We sought the biaxial strain in the (001) plane at which the mean nearest-neighbour distance of Zr3TiPt4Si4 (Pm) reaches 2.5499 Å, within 0.0004 Å, using PET-MAD-S 1.6 calculations in UPET. Within this study, runs can be made at -1, 0, +1 and +2 % and at no other setting.

Starting from 0 %, we obtain 2.5446 Å.

At this stage the result was too low. It is known that stretching a crystal usually moves its atoms apart, so +2 % was chosen next, giving 2.5499 Å.

No further settings were tried, as this value falls within the tolerance. The search thus required two runs.